Matching a wanted formation energy across crystals that contain iron

Which of 9 crystals that contain iron has a formation energy of -1.66 eV/atom, within 0.06 eV/atom? We calculate the formation energy for one candidate at a time, with PBEsol in SIESTA. For all candidates the mean atomic mass is known in advance. Here it is:

```
candidate    structure  mean atomic mass (u)
SrFeSnBi        I4/mmm                117.79
Al2Fe6C         P4/mmm                 44.56
Li3Fe3PtO8        R-3m                 34.10
Fe2Pt        CdI2 type                102.26
Fe7RhRe4Si4      P-43m                 84.44
FeCo2Au4          R-3m                137.37
LiFeO2            C2/m                 23.70
Fe5Co2NiPd2       Amm2                 66.86
MnFeCoNi          Pmm2                 57.10
```

The choice follows a trend from earlier results for crystals that contain iron: a higher mean atomic mass mostly comes with a higher formation energy.

1. Candidate one is Al2Fe6C. The calculation gives -0.20 eV/atom.
2. Above the target. Next comes LiFeO2, with a lower mean atomic mass of 23.70 u. It gives -1.68 eV/atom.

That matches the target of -1.66 eV/atom, and we stop here after two runs.